The task is to find, among 13 crystals that contain chromium, one with a shear modulus of 103 GPa, give or take 2 GPa. Each candidate is calculated in turn with SevenNet-0 in SevenNet 0.13.0.

Previous work has computed the volume per atom for each candidate. The table collects these values.

<table>
<tr><th>candidate</th><th>volume per atom (Å³)</th></tr>
<tr><td>TaCrC2 (R-3m)</td><td>10.03</td></tr>
<tr><td>Hf3Nb3CrN7 (Cm)</td><td>11.16</td></tr>
<tr><td>NbCr2C3 (P-3m1)</td><td>9.44</td></tr>
<tr><td>TiCrC2 (Fd-3m)</td><td>9.22</td></tr>
<tr><td>Zr2Cr2SiC3 (P3m1)</td><td>12.08</td></tr>
<tr><td>Cr3GaN (Pm-3m)</td><td>11.21</td></tr>
<tr><td>CrMoSi2 (P2_1)</td><td>13.46</td></tr>
<tr><td>VCrB2 (Cm)</td><td>8.74</td></tr>
<tr><td>CrNi2Mo (P4/mmm)</td><td>12.26</td></tr>
<tr><td>CrNi4 (I4/m)</td><td>10.87</td></tr>
<tr><td>Ti2CrN3 (Immm)</td><td>9.31</td></tr>
<tr><td>CrW2MoN4 (P-3m1)</td><td>9.92</td></tr>
<tr><td>CrMoO6 (P4/mmm)</td><td>13.43</td></tr>
</table>

Past calculations on crystals that contain chromium point to a trend. A larger volume per atom mostly comes with a lower shear modulus. This guides the choice of candidates.

First up is CrMoO6, with a result of 79 GPa. The result falls short. We turn to a crystal with a smaller volume per atom: Cr3GaN, at 11.21 Å³. Its result is 52 GPa. The result for Cr3GaN moved away from the target, against the rule of thumb. So the volume per atom is not all that counts. The search goes on. Since we're below the target, we try VCrB2, with its smaller volume per atom of 8.74 Å³. It gives 102 GPa. The result falls within the tolerance. This is the crystal the search set out to find.